We seek, among 11 crystals that contain bismuth, one with a volume per atom of 13.3 Å³ (tolerance 0.6 Å³). Candidates are calculated one by one with PBE in VASP. The mean atomic mass, already known for each candidate, is listed below.

```
candidate          structure  mean atomic mass (u)
Na2Bi2TeS3                Cm                  86.0
Mg2BiBr                 R-3m                  84.4
BaRuBi2               I4/mmm                 164.1
Nb4AgBiO12               P-1                  48.9
Si3Bi4O12              I-43d                  58.5
Cd2BiCl                 R-3m                 117.3
GaNi3Bi                P-6m2                  91.0
InPb2BiO6              Fm-3m                  83.4
GdPtBi          half-Heusler                 187.1
ScBiO3      cubic perovskite                  60.4
Ag4Bi                   Ccce                 128.1
```

Earlier results for crystals that contain bismuth show that those with a higher mean atomic mass mostly have a larger volume per atom. This guides the choice. The first candidate is GdPtBi. Its volume per atom comes out at 26.1 Å³. Since the value exceeds the target, we choose a lower mean atomic mass: GaNi3Bi (91.0 u), which gives 15.7 Å³. A straight line through the last two results puts the target at a mean atomic mass of about 68.8 u. Of those left, ScBiO3 is nearest (60.4 u) and gives 13.5 Å³. Result: ScBiO3 gives 13.5 Å³, which meets the target. Three runs were needed in all.